# Search over biaxial strain in the (001) plane for the mean nearest-neighbour distance of HfTiSi2 (P2_1/m)

Task: find the biaxial strain in the (001) plane at which the mean nearest-neighbour distance of HfTiSi2 (P2_1/m) reaches 2.528 Å, within 0.004 Å. Calculations with PET-OMat-S in UPET. Runs are available only at -1.2, 0, +1.2 and +2.4 %.

The first calculation, at +1.2 %, gives 2.557 Å.

Value so far is too high. Since stretching a crystal usually moves its atoms apart, the next setting is -1.2 %, which gives 2.517 Å.

From a linear fit to the last two runs, target near -0.5 %. Closest setting 0 % gives 2.537 Å.

Result: no setting qualifies. Closest is 0 % with 2.537 Å. The target of 2.528 Å lies between the values for -1.2 % and 0 %, two neighbouring settings, and interpolating linearly between them places it at about -0.5 %.